### Target formation energy within a set of crystals that contain molybdenum

Using UPET with PET-MAD-S 1.6, the formation energy is calculated for candidates from 12 crystals that contain molybdenum, one at a time, until one reaches 0.320 eV/atom within 0.030 eV/atom. Earlier calculations give the following values of mean nearest-neighbour distance for the candidates.

```
candidate,structure,mean nearest-neighbour distance (Å)
Nb2MoN3,Cmcm,2.188
TiMo2,I4/mmm,2.709
InMo3,Fm-3m,2.790
WMo6,Fmmm,2.737
GaMo,P2_13,2.517
TiMo3,P4/mmm,2.727
TiTaMo2,P2/m,2.726
TiMo2SnS8,C2/m,2.435
Ti2Mo3,C2/m,2.691
WMoSi3Ge,Amm2,2.594
NbMoN2,P4/mmm,2.185
W4MoN5,Cm,2.166
```

The choice is guided by earlier results for crystals that contain molybdenum, in which a larger mean nearest-neighbour distance usually accompanies a higher formation energy.

WMoSi3Ge is taken first, and its formation energy is −0.266 eV/atom.

With the value below the target, a candidate with a larger mean nearest-neighbour distance is needed, and InMo3 (2.790 Å) gives 0.339 eV/atom.

The result is within tolerance of the target, which identifies this as the crystal sought.